The volume per atom of Sc2O3 (R-3c) depends on the share of Sc replaced by Al. Runs with PBEsol in VASP are used to find where it comes to 9.359 Å³, within 0.200 Å³. Runs can only be done at 0, 25, 50, 75 and 100 %. Nothing in between is available.

A first run at 100 % gives a value of 8.564 Å³. Run 1 was at an end of the available range. The value was too low. The search continues on the one remaining side. Setting 75 % gives 9.243 Å³. This lies within the tolerance, and the search ends.